For TaNbIr2 (P4/mmm), the biaxial strain in the (001) plane is sought at which the minimum optical phonon frequency comes to 74.83 cm⁻¹ (within 0.50 cm⁻¹). Calculations with MACE-MPA-0 in MACE 0.3.16 were used for this. Runs can only be performed at the following settings: -1.6, -0.8, 0, +0.8 and +1.6 %.

The first run, at -1.6 %, gives 79.13 cm⁻¹. 0 % was taken next, giving 74.83 cm⁻¹. This follows because the first run, made at an extreme setting, was too high, so only settings on one side were left. The target of 74.83 cm⁻¹ is thus met within tolerance, and the search stops here.